Calculations with PET-OMAD-S in UPET are used to identify which of 8 crystals that contain lithium has a Debye temperature of 458 K, within 10 K. The candidates are treated one at a time. The mean atomic mass of each candidate is already known and is listed below.

```
candidate           mean atomic mass (u)
LiPb (CsCl type)                   107.1
LiBr (wurtzite)                     43.4
Li4AlGa3C4 (P-43m)                  26.0
Li2NbBiO6 (R-3)                     41.2
LiAl2Rh (Heusler)                   41.0
Li3NbTeS3 (R3m)                     42.2
Li4AlAgSn2 (C2/m)                   50.0
K2Li2SeS (Imma)                     33.9
```

In earlier results for crystals that contain lithium, the mean atomic mass and the Debye temperature mostly move in opposite directions: a higher mean atomic mass goes with a lower Debye temperature. This is used to select candidates.

1. Starting with Li4AlGa3C4, the calculation gives a Debye temperature of 800 K.
2. This is too high, so a crystal with a higher mean atomic mass is taken next: Li4AlAgSn2, whose mean atomic mass is 50.0 u. It gives 248 K.
3. A straight line through the last two results puts the target at a mean atomic mass of about 40.9 u. Of those left, LiAl2Rh comes nearest (41.0 u), and it gives 463 K.

This crystal is therefore the one sought, and the search ends.